Selecting from crystals of space group C2 by band gap

Among 13 crystals of space group C2, we seek a band gap of 2.585 eV, allowing a deviation of 0.200 eV. Calculations with HSE06@PBE in GPAW proceed one candidate at a time. A relaxation with PBEsol precedes these calculations and fixes the crystal structures.

The table below gives the known mean atomic mass of each candidate.

```
candidate    mean atomic mass (u)
Hf2Se3S                    104.33
HfSi3Ge2N8                  37.15
SiC2O6                      16.46
AlAgAs2P2                   57.77
HfSiGe2O8                   39.99
SiS2                        30.74
SiSnSe2S2                   61.48
LuYSi2O7                    39.28
BPS2O2                      22.98
Ga3In5Te8                  112.75
Zr2SiGeO8                   34.26
GeSn3F8                     48.40
Al2Ga2P3Cl3                 39.27
```

The choice of the next candidate follows a trend seen in earlier results for crystals of space group C2: a higher mean atomic mass mostly comes with a smaller band gap. We begin with HfSi3Ge2N8, which gives 3.335 eV. This result is too high, so we turn to a crystal with a higher mean atomic mass: HfSiGe2O8, whose mean atomic mass is 39.99 u. It gives 6.219 eV. The rule of thumb fails for HfSiGe2O8, whose result lies further from the target. The mean atomic mass therefore does not determine everything, and we carry on. Since the result exceeds the target, the next candidate has a higher mean atomic mass. We take SiSnSe2S2 (61.48 u) and find 2.562 eV. With this crystal the search reaches its goal. It takes three runs in all.